The task: find the biaxial strain in the (001) plane at which GaB2PN2 (I-4m2) has a density of 4.407 g/cm³, to within 0.010 g/cm³. Each run is an LDA calculation in VASP. Only the settings 0, +1.2, +2.4 and +3.6 % are available for runs.

A first run at 0 % gives 4.448 g/cm³. So far the result is too high. We know that stretching a crystal usually lowers its density, so we move to +1.2 % and get 4.378 g/cm³. The target 4.407 g/cm³ falls between the results of the neighbouring settings 0 % and +1.2 %. Both are outside the tolerance, so no setting succeeds. The nearest is +1.2 % with 4.378 g/cm³, and a line through both results crosses the target at roughly +0.7 %.